Which of these 11 crystals that contain aluminium has a volume per atom of 15.273 Å³, within 0.400 Å³? I answered this with SevenNet-l3i5 calculations in SevenNet, one candidate after another. Each candidate is listed with its mean atomic mass, known beforehand.

```
candidate,structure,mean atomic mass (u)
SrLaAlO4,I4mm,45.4
ScZr2Hf2AlN2,P3m1,79.9
Al5As3P2,R3m,42.2
Al2InN3,Cc,35.1
Al2GaInO6,R3,33.5
ZrAl5C6,C2/m,24.8
Al3GaIn4S12,R3,49.7
Al6Ni,R-3m,31.5
AlAuO3,C2/c,54.4
Al2Co,Cmmm,37.6
YSc4Al2InN8,Pm,34.3
```

For crystals that contain aluminium, earlier results suggest that the volume per atom is mostly larger when the mean atomic mass is higher. I pick the next candidate with this in mind. The first run, on ZrAl5C6, gives 10.579 Å³. The result is too low. Next is Al5As3P2, whose mean atomic mass is higher at 42.2 u, and it gives 22.286 Å³. The last two results define a straight line that reaches the target at a mean atomic mass of about 31.8 u. Of the candidates not yet calculated, Al6Ni (31.5 u) is closest, and its result is 15.219 Å³. That matches the target of 15.273 Å³, so the search ends here after three runs.